## Selecting crystals that contain gallium by formation energy

Which of 13 crystals that contain gallium has a formation energy of -1.679 eV/atom, within 0.080 eV/atom? The formation energy is calculated with SevenNet-0 in SevenNet 0.13.0, one candidate at a time. The following values of mean nearest-neighbour distance come from earlier calculations on the candidates.

```
candidate	structure	mean nearest-neighbour distance (Å)
Ga3In3Sb3AsP2	Pm	2.5354
Ga7As2P3N2	Cm	2.2295
ScGaCu2O4	P-3m1	1.9071
Mn6GaInC2	P4/mmm	2.0791
Al2Ga4AsN5	P3m1	2.0013
BaAlGaH2O3	P-62c	1.9511
Ga2SbP	P4/mmm	2.7323
ScGa2InO6	Cm	1.9149
AlGaInN3	I4mm	2.0127
MgScGaC2	P-4m2	2.2909
Ga2AsP	R3m	2.4036
Ga2Sb2As3P	R3m	2.5529
Sc4AlGaN6	P4/nmm	2.1328
```

Within crystals that contain gallium, earlier data link a larger mean nearest-neighbour distance with a higher formation energy in most cases. This guides the choice, and the rule is not applied beyond crystals that contain gallium. The first candidate is AlGaInN3, with a formation energy of -0.276 eV/atom. The next candidate, ScGaCu2O4, has a smaller mean nearest-neighbour distance of 1.9071 Å and gives -1.860 eV/atom. By linear estimate from the last two results, the target lies near a mean nearest-neighbour distance of 1.9192 Å. The closest remaining candidate, ScGa2InO6 at 1.9149 Å, gives -2.250 eV/atom. Contrary to the rule of thumb, ScGa2InO6 moves the result away from the target, which shows that the mean nearest-neighbour distance is not the only factor. The search continues. The next candidate, Al2Ga4AsN5, has a larger mean nearest-neighbour distance of 2.0013 Å and gives -0.638 eV/atom. Linear estimate: a mean nearest-neighbour distance of about 1.9455 Å. The nearest remaining candidate, BaAlGaH2O3 (1.9511 Å), gives -1.701 eV/atom. This crystal is the one sought, and the search ends after five runs.